This page tracks a search: what biaxial strain in the (001) plane brings the density of Ge3SnTe4 (Pm) to 6.27 g/cm³, to within 0.02 g/cm³? The calculations use rev-vdW-DF2 in VASP. We pick the answer from -3, -2, -1 and 0 %, because those are the only settings we can run.

The first run, at 0 %, gives 6.05 g/cm³. With the value too low, we turn to -2 %, because stretching a crystal usually lowers its density. This run gives 6.27 g/cm³. This meets the target of 6.27 g/cm³ within the tolerance, which ends the search after two runs.